## Finding the pressure that gives SrZrFe4 (F-43m) a chosen maximum atomic spin moment

Goal: a maximum atomic spin moment of 2.433 μB for SrZrFe4 (F-43m), within 0.010 μB, by choosing the pressure. Method: r2SCAN, run in VASP 6.6.1. These calculations use structures that were relaxed with PBE. Runs are available only at 0, 4, 8, 12 and 16 GPa.

The search starts at 0 GPa, which gives 2.547 μB.

The search starts at the edge of the range of settings. That first value is already too high. So every remaining candidate lies on one side. Next comes 8 GPa. The result is 2.427 μB. That result is close enough to the target of 2.433 μB. The search stops here.